**Which of the crystals that contain nitrogen has the wanted band gap**

Goal: among 14 crystals that contain nitrogen, find one whose band gap is 1.90 eV within 0.20 eV. Method: r2SCANh calculations in VASP 6.6.1, one candidate after another. The crystal structures were relaxed beforehand with a different method, r2SCAN. We already know the mean atomic mass of each candidate. These values are listed here.

```
candidate,structure,mean atomic mass (u)
ScAl2N3,Immm,23
AlBN2,P3m1,16
AlGa4InN6,P3m1,42
Y3Sc2InN6,P-3m1,46
Ga3In2As4N,R3m,75
AlN,wurtzite,20
Ga4AsN3,P-43m,49
Sc2AlN3,Immm,26
Al3In2B3N8,Pm,28
GaBN2,P3m1,27
Sc2Al3InN6,P-3m1,31
AlIn3As3N,P3m1,76
InBN2,P3m1,38
ZnInSiN3,Cc,42
```

To decide which candidate to try, we use what is known about crystals that contain nitrogen. Earlier results show that those with a higher mean atomic mass mostly have a smaller band gap.

We start with GaBN2, which gives 4.59 eV. The result is above the target. The next choice is a crystal with a higher mean atomic mass: Ga4AsN3, at 49 u. It gives 0.00 eV. To raise the result, we choose a lower mean atomic mass. The candidate Sc2Al3InN6 (31 u) gives 2.32 eV. From the last two results, a straight line points to a mean atomic mass near 34 u. InBN2 is nearest among those left, with 38 u, and gives 1.86 eV. The value is within the tolerance. This crystal is therefore the one sought, and the search ends after four runs.